# Searching films with (100) faces for a target ionisation energy

Which of 9 films with (100) faces has an ionisation energy of 7.07 eV, within 0.10 eV? We calculate the ionisation energy candidate by candidate with revPBE in SIESTA 5.4.2. The structures come from a prior relaxation with PBEsol.

The following table gives the band gap of the candidates, as obtained in earlier calculations.

```
candidate        crystal structure                    film  band gap (eV)
Sc3AlIn2N6(100)               C2/m                   9.5 Å           0.52
Si2GeC(100)                 Pmn2_1                  10.1 Å           0.30
ZrO2(100)                        –  10 Å, O at the surface           3.60
TiWO4(100)                    Imm2                   4.0 Å           0.44
ZrTiO4(100)                   C2/m                  15.2 Å           1.93
Pb4TeSe3(100)                 C2/m                  21.4 Å           0.66
HfSiO4(100)                 P4/nbm                  10.1 Å           4.05
InHO2(100)                  Pmn2_1                   9.9 Å           1.80
Mg2CdO3(100)                  C2/m                   6.6 Å           1.80
```

Earlier results indicate that, among films with (100) faces, the ionisation energy is mostly higher when the band gap is larger. We let this guide the search.

The first candidate is Mg2CdO3(100), and its ionisation energy comes out as 4.41 eV. Since the result is too low, we go to a larger band gap: HfSiO4(100), at 4.05 eV, gives 7.29 eV. A straight line through the last two results puts the target at a band gap of about 3.88 eV. Among the remaining candidates ZrO2(100) comes nearest (3.60 eV), and it gives 7.01 eV. This crystal matches the target of 7.07 eV, and the search stops after three runs.